TiN (rock salt): adjusting share of Ti replaced by Sc to reach a given mean nearest-neighbour distance

At what share of Ti replaced by Sc does TiN (rock salt) have a mean nearest-neighbour distance of 2.184 Å, to within 0.006 Å? I find out with calculations in SevenNet, using SevenNet-0. Calculations can be done at 0, 25, 50, 75 and 100 % and at no other settings.

The run at 100 % comes first and gives 2.256 Å.

I began at an extreme setting, and the value came out too high. That leaves the settings on a single side, and of these I take 50 % next. The result is 2.184 Å. This meets the target of 2.184 Å within the tolerance, so no further run is needed.